**Biaxial strain in its plane and the electron affinity of WTeSe (single layer): locating a target value**

We want the electron affinity of WTeSe (single layer) to be 3.502 eV, within 0.020 eV. The question is which biaxial strain in its plane gives this. Calculations with HSE03 in VASP answer it. All structures were first relaxed. This was done with PBEsol. Calculations are available only at 0, +0.75, +1.5 and +2.25 %.

We start at 0 %. The result is 3.269 eV.

The first run used a setting at one end of the range, and its value is too low. Only settings on one side remain. The next run uses +0.75 %. It gives 3.363 eV.

The direction was right. The step was too small. A run at +2.25 % gives 3.624 eV.

By a linear estimate, the target is reached at about +1.55 %. We take +1.5 %, the nearest setting. The run gives 3.496 eV.

This meets the target of 3.502 eV within the tolerance. The search took four runs.